The task: among 12 crystals that contain palladium, find one with a maximum zone-centre phonon frequency without LO shift of 273.5 cm⁻¹, within 9.0 cm⁻¹. Each candidate is calculated in turn with PBE in VASP. Below is the mean nearest-neighbour distance of each candidate, taken from earlier calculations.

```
candidate   structure  mean nearest-neighbour distance (Å)
PdPtSi          P-62m                                 2.46
PdAs2O6         P-31m                                 1.91
GdPd2P2        I4/mmm                                 2.50
NiPdSi4        P4/mmm                                 2.40
HfPdSi           Pnma                                 2.57
PdPt2       CdI2 type                                 2.79
BaPd2P2        P4/mmm                                 2.64
PdP2             C2/c                                 2.27
Ni3Pd           Fm-3m                                 2.51
FeNiPdPt         Pmmm                                 2.66
Na2PdAs2         Cmcm                                 2.72
Ti2PdPtSi2     Pmn2_1                                 2.49
```

We can use a trend here. Earlier results for crystals that contain palladium show that the maximum zone-centre phonon frequency without LO shift is mostly lower where the mean nearest-neighbour distance is larger. This points to the next candidate.

1. First up: PdP2, with a maximum zone-centre phonon frequency without LO shift of 443.2 cm⁻¹.
2. The value is above the target. Next is HfPdSi, with a larger mean nearest-neighbour distance of 2.57 Å. It gives 349.4 cm⁻¹.
3. Above target, so the search turns to a larger mean nearest-neighbour distance. Na2PdAs2 has 2.72 Å and gives 274.3 cm⁻¹.

The result matches 273.5 cm⁻¹ within the tolerance. The search among the crystals stops here.